Which of 11 crystals of space group P4/mmm has a bulk modulus of 184.23 GPa, within 9.00 GPa? Calculations with PBEsol in Quantum ESPRESSO 7.5, one candidate at a time, can find out.

As a starting point, here is the volume per atom of each candidate from earlier calculations.

```json
[
  {"candidate": "Cs2HF", "volume per atom (Å³)": 27.67},
  {"candidate": "TiRu2Si", "volume per atom (Å³)": 13.07},
  {"candidate": "YHF2", "volume per atom (Å³)": 19.79},
  {"candidate": "Na2ICl", "volume per atom (Å³)": 28.16},
  {"candidate": "Rb4HCl3", "volume per atom (Å³)": 33.56},
  {"candidate": "Ba2TeS", "volume per atom (Å³)": 37.30},
  {"candidate": "Mg4SiPb", "volume per atom (Å³)": 23.66},
  {"candidate": "TaNbMo2", "volume per atom (Å³)": 16.26},
  {"candidate": "Sr2TeSe", "volume per atom (Å³)": 33.04},
  {"candidate": "AuPd", "volume per atom (Å³)": 15.72},
  {"candidate": "NiIrSi4", "volume per atom (Å³)": 14.12}
]
```

Earlier results for crystals of space group P4/mmm show that those with a larger volume per atom mostly have a lower bulk modulus, which helps guide the choice.

To begin, Cs2HF is calculated. Its bulk modulus is 16.79 GPa. To bring the value up, a crystal with a smaller volume per atom is chosen: NiIrSi4, at 14.12 Å³. It gives 181.35 GPa. That matches the target of 184.23 GPa, so this crystal is the one sought.